## Volume per atom of NaLiBrCl (R3m) as a function of pressure

For NaLiBrCl (R3m), we searched for the pressure at which the volume per atom equals 20.9 Å³ to within 0.1 Å³, using MACE-MPA-0 as implemented in MACE. The setting can take only the values 0, 0.5, 1 and 1.5 GPa, and no other values were available for the calculations.

We started at 0 GPa, which gives 22.2 Å³.

At this point the value is too high. It is known that pressure lowers the volume per atom. Following this, we chose 1 GPa, which gives 21.3 Å³.

The linear estimate based on the last two runs is about 1.44 GPa. At 1.5 GPa, the nearest setting available, the result is 20.9 Å³.

The result falls within the tolerance, which completes the search after three runs.